Among 10 crystals that contain ruthenium, one with a density of states near the Fermi level of 0.552 states/eV per atom ± 0.010 states/eV per atom is to be found. WC calculations in FLEUR are made for one candidate at a time. The calculations were done on structures that had previously been relaxed with r2SCAN.

Already available for all candidates is the mean atomic mass, as listed below.

```json
[
  {"candidate": "Al3RhRu2", "structure": "Cmmm", "mean atomic mass (u)": 64},
  {"candidate": "AlRu", "structure": "CsCl type", "mean atomic mass (u)": 64},
  {"candidate": "TaAlNiRu", "structure": "P4mm", "mean atomic mass (u)": 92},
  {"candidate": "NbAl2Ru", "structure": "I-4m2", "mean atomic mass (u)": 62},
  {"candidate": "Ta2NbRu3", "structure": "P4/mmm", "mean atomic mass (u)": 126},
  {"candidate": "IrRu", "structure": "P-3m1", "mean atomic mass (u)": 147},
  {"candidate": "TaRu3Si2", "structure": "P4/mmm", "mean atomic mass (u)": 90},
  {"candidate": "Al4CuRu", "structure": "P4/mmm", "mean atomic mass (u)": 45},
  {"candidate": "Ti2RuMo2", "structure": "I4/mmm", "mean atomic mass (u)": 78},
  {"candidate": "Zr2RuN3", "structure": "P-3m1", "mean atomic mass (u)": 54}
]
```

Among crystals that contain ruthenium, a higher mean atomic mass has mostly been found together with a higher density of states near the Fermi level in earlier results. The choice of the next candidate was guided by this.

A first calculation for Ta2NbRu3 yields 0.695 states/eV per atom.

The result is above the target. TaAlNiRu, whose mean atomic mass is lower (92 u), is calculated next, and 0.830 states/eV per atom is obtained.

With TaAlNiRu, the result moved away from the target instead of toward it. The mean atomic mass is evidently not all that counts, and further candidates are tried. With the result above the target, Al4CuRu is calculated next, as its mean atomic mass of 45 u is lower. This yields 0.462 states/eV per atom.

Fitting a straight line to the last two results gives a mean atomic mass of about 56 u. So Zr2RuN3 is next, at 54 u. Its result is 0.366 states/eV per atom.

The result for Zr2RuN3 moved away from the target, against the rule of thumb, so the mean atomic mass is not all that counts. The search is continued. Since the value is too low, a higher mean atomic mass is looked for. TaRu3Si2 (90 u) is chosen and gives 0.557 states/eV per atom.

With this, the sought crystal is found, and no further candidates were calculated.